The question is at which thickness of a hydrogen-capped film with (10-10) faces the electron affinity of Ge3Sn (P-3m1) reaches 3.61 eV, within 0.02 eV. Calculations with PBEsol in GPAW answer it. Runs are available only at 3.6, 7.2, 10.8 and 14.4 Å.

Starting at 14.4 Å, the value is 4.08 eV. Too high a result at the end of the range leaves only one direction open. The first run gave such a result. The next run therefore uses 10.8 Å. It yields 4.01 eV.

The result moved the right way, not far enough. The search goes on to 7.2 Å, which gives 3.82 eV. The target is not yet reached, though the step went the right way. The next run at 3.6 Å gives 3.62 eV. This lies close enough to the target of 3.61 eV. The search stops after four runs.